Finding the biaxial strain in the (110) plane that gives Ti2ZnCuSi4 (P-4m2) a chosen volume per atom

At which biaxial strain in the (110) plane does the volume per atom of Ti2ZnCuSi4 (P-4m2) come to 13.925 Å³, within 0.050 Å³? Calculations with PET-OMAD-S in UPET give the answer. Results can be looked up for the settings 0, +1.2, +2.4 and +3.6 %, but not for any intermediate setting.

The search begins with a run at +3.6 %. The result is 14.302 Å³. The value so far is too high. Since stretching a crystal usually gives it more volume, the next run moves to +1.2 %, which gives 13.794 Å³. The target lies between the results at +1.2 % and +3.6 %, so the next run is at +2.4 %, between the two. It gives 14.045 Å³. For the settings available, 13.925 Å³ cannot be hit. It lies between the results of the neighbouring settings +1.2 % and +2.4 %, and neither is within the tolerance. The nearest result is 14.045 Å³, from +2.4 %. Drawing a straight line between the two gives about +1.8 % for the target.

The following table gathers the runs discussed above and keeps the order in which they were made.

| strain (%) | volume per atom (Å³) |
|---|---|
| 3.6 | 14.302 |
| 1.2 | 13.794 |
| 2.4 | 14.045 |